We look for the biaxial strain in the (10-10) plane at which ScInO3 (R3c) has a density of 5.77 g/cm³, within 0.01 g/cm³. All runs use PET-OMAD-S+D3(BJ) in UPET. Calculations can be run at -1.5, -0.75, 0, +0.75 and +1.5 % and at no other settings.

Run 1 at -1.5 % gives 5.86 g/cm³. It is known that stretching a crystal usually lowers its density. With the value too high, the next setting is 0 %, and it gives 5.77 g/cm³. The result meets the target of 5.77 g/cm³ within tolerance, and the search is complete.